Mean nearest-neighbour distance of NbCuO3 (R-3c) as a function of strain along [11-20] under uniaxial stress

The question addressed is at which strain along [11-20] under uniaxial stress the mean nearest-neighbour distance of NbCuO3 (R-3c) comes to 1.9869 Å, within 0.0006 Å. It is answered with SevenNet-l3i5 calculations in SevenNet. Calculations can be carried out at -3, -2, -1 and 0 % and at no other settings.

The first run, at -3 %, gives 1.9756 Å. The value obtained so far is too low. Since stretching a crystal usually moves its atoms apart, -1 % was run next, and 1.9831 Å was obtained. A linear estimate from the last two runs places the target at about 0.0 %. The run is made at 0 %, the nearest available setting, and gives 1.9872 Å. The result is close enough to 1.9869 Å, so the search is ended. In total, three runs were made.

The table below lists every run described above, in the order performed.

```
strain (%)  mean nearest-neighbour distance (Å)
-3                                       1.9756
-1                                       1.9831
0                                        1.9872
```